Among 12 crystals of space group P4/mmm, I look for one with a Fermi velocity of 3.15 ×10⁵ m/s, allowing 0.20 ×10⁵ m/s either way. Each candidate is calculated separately with PBEsol+SOC in FLEUR MaX-R8.1. The geometries were fixed in advance by a relaxation with r2SCAN, and these calculations used them as they were.

The table below gives the mean atomic mass of each candidate, which is known in advance.

| candidate | mean atomic mass (u) |
|---|---|
| Al3Mo | 44.22 |
| Zr2TiIn | 86.28 |
| Zr2TiAl | 64.32 |
| TiAg3 | 92.87 |
| Al2SbP | 51.67 |
| Al2SbAs | 62.66 |
| Al3Pt | 69.01 |
| Zr2TiZn | 73.92 |
| Pt3Ru | 171.58 |
| Al3Co | 34.97 |
| Al3Cu | 36.12 |
| TiGa3 | 64.26 |

Among crystals of space group P4/mmm, a higher mean atomic mass mostly goes with a lower Fermi velocity, as earlier results show. This tells me which candidate to try. First I calculate Al2SbAs, which gives 6.47 ×10⁵ m/s. Since the value is too high, I choose a crystal with a higher mean atomic mass, namely TiAg3 at 92.87 u. Its result is 3.77 ×10⁵ m/s. Too high, so the next candidate should have a higher mean atomic mass. I pick Pt3Ru, with 171.58 u, which gives 3.34 ×10⁵ m/s. This is the crystal I was looking for, so the search ends here.